The task: find the strain along [001] under uniaxial stress at which InAuSn (Amm2) has a transverse strain of 0.8 %, to within 0.1 %. Each run is an r2SCAN calculation in VASP. Only the settings -2, -1, +1 and +2 % are available for runs.

We start at −1 % and get 0.4 %.

The value is too low. Since a crystal that is stretched in one direction usually shrinks across it, the next setting to try is −2 %, which gives 0.8 %. This meets the target within the tolerance, and the search ends.